Find, with r2SCAN in VASP, the biaxial strain in the (10-10) plane that gives MgCd2S3 (P6_3mc) a volume per atom of 24.07 Å³ within 0.04 Å³. The available settings are -2, -1, 0, +1 and +2 %, and no others.

The run at +2 % comes out at 24.93 Å³. Value too high. Since stretching a crystal usually gives it more volume, next: +1 %, giving 24.72 Å³. Drawing a straight line through the last two results gives roughly -2.1 %. The closest setting, -2 %, yields 24.06 Å³. This is within the tolerance of the target, so the search ends.